Target: a mean nearest-neighbour distance of 2.236 Å, within 0.001 Å, for TaC (rock salt). Setting varied: strain along [111] under uniaxial stress. Method: PBE in VASP. Calculations are available only at -2, -1, 0, +1 and +2 %.

The first run, at +2 %, gives 2.246 Å. It is known that stretching a crystal usually moves its atoms apart. The value so far is too high, so the search continues with 0 %, which yields 2.239 Å. A straight line through the two latest results meets the target near −0.9 %, so the next run uses −1 % and gives 2.236 Å. Result: −1 %, giving 2.236 Å, which meets the target after three runs.